Locating a crystal with a set Fermi velocity among crystals of space group P3m1 that contain nitrogen

Calculations with LDA in SIESTA 5.4.2 are made for one candidate at a time to find which of 8 crystals of space group P3m1 that contain nitrogen has a Fermi velocity of 2.56 ×10⁵ m/s to within 0.03 ×10⁵ m/s. Prior to these calculations, all structures had been relaxed with PBE. The table below gives the mean atomic mass of every candidate, known in advance.

| candidate | mean atomic mass (u) |
|---|---|
| TaNbN2 | 75.47 |
| TiWN | 81.90 |
| TiMoN2 | 42.96 |
| TaVN2 | 64.98 |
| TaWN2 | 98.20 |
| TaCrN2 | 65.24 |
| TiWCN | 64.43 |
| WMoN2 | 76.95 |

The choice of candidates follows a trend seen earlier for crystals of space group P3m1 that contain nitrogen. Where the mean atomic mass is higher, the Fermi velocity is mostly higher as well.

The search begins with TiMoN2, for which the result is 2.46 ×10⁵ m/s. Since the result is below target, TaVN2 is chosen for its higher mean atomic mass of 64.98 u. It gives 2.55 ×10⁵ m/s. TaVN2 gives 2.55 ×10⁵ m/s, which is within tolerance. The search is complete after two runs.